# Tuning the band gap of MgF2 (rutile) by pressure

To find the pressure at which MgF2 (rutile) had a band gap of 7.280 eV, within 0.030 eV, a series of revPBE calculations was run in GPAW 26.7.0. The structures used here had previously been relaxed with r2SCAN. The calculations were restricted to the settings 0, 2.5, 5, 7.5 and 10 GPa, and no other values were accessible.

The first run, at 10 GPa, gave 7.830 eV. Since the first run was at the limit of the range and gave too high a value, every remaining candidate lay on one side of it. The following run used 5 GPa and returned 7.581 eV. Drawing a straight line through the last two results placed the target near -1.0 GPa. The closest setting available was 0 GPa, and it gave 7.297 eV. This was within the tolerance, and the search ended there.

The runs were recorded as follows, listed in the order of execution.

| pressure (GPa) | band gap (eV) |
|---|---|
| 10 | 7.830 |
| 5 | 7.581 |
| 0 | 7.297 |